# MgZnO2 (P3m1): the biaxial strain in the (0001) plane required for a specified volume per atom

We searched for the biaxial strain in the (0001) plane that brought the volume per atom of MgZnO2 (P3m1) to 12.449 Å³, within 0.020 Å³, using PBE calculations performed with VASP 6.6.1. The grid of settings comprised -1.5, 0, +1.5 and +3 % only.

At 0 %, the initial calculation yielded 12.278 Å³.

The value obtained so far was too low. Since stretching a crystal usually gives it more volume, the next run used +1.5 %, which gave 12.442 Å³.

The value was within the tolerance, and the search was complete after two runs.